For Te (P3_121), the strain along [0001] under uniaxial stress is to be found at which the minimum direct gap equals 0.553 eV to within 0.010 eV. The question is answered by calculations with r2SCAN, using the unnamed plane-wave code. No settings other than -1, -0.5, 0, +0.5 and +1 % were considered in the calculations.

The search is started at 0 %, where 0.595 eV is obtained. This is too high, and the direction cannot be told from one run, so a second run is made at +1 %, giving 0.499 eV. By a linear estimate from the last two runs, the target lies at about +0.44 %. The run is made at the nearest available setting, +0.5 %, and gives 0.547 eV. This value lies within the tolerance, so the search was concluded after three runs.